**Searching among crystals that contain nickel for a chosen volume per atom**

We look for a crystal with a volume per atom of 15.8 Å³, within 0.4 Å³, among 13 crystals that contain nickel. Each candidate is calculated separately with PBE, using VASP.

The mean atomic mass is already known for each candidate and is listed in the following table.

```
candidate             mean atomic mass (u)
Fe3Ni4Hg (Pmmm)                         75
TiCrNi2C2 (P-62m)                       40
NiRu (R-3m)                             80
VMnGaNi (P-43m)                         59
Sm4Al6Ga6Ni (Im-3m)                     73
CoNiIrSi6 (Imm2)                        53
Co12Ni8B6Sb3 (Fm-3m)                    55
Cs2NiAs2 (Cmcm)                         95
Lu2CoNi2B6 (Cmmm)                       54
CdNi4HgO8 (I-4m2)                       48
LaNi2Pt3 (Cmmm)                        140
NiAuSi4 (P4/mmm)                        61
NdIn2Ni9 (P4/mbm)                       75
```

Previous work on crystals that contain nickel indicates that a higher mean atomic mass usually accompanies a larger volume per atom. This relation helps decide which candidate to try next.

Starting with Sm4Al6Ga6Ni, we obtain 19.3 Å³.

The result lies above the target, so the next choice is NiAuSi4, with a lower mean atomic mass of 61 u. This gives 15.8 Å³.

This crystal is therefore the one that was looked for, and the search ends here.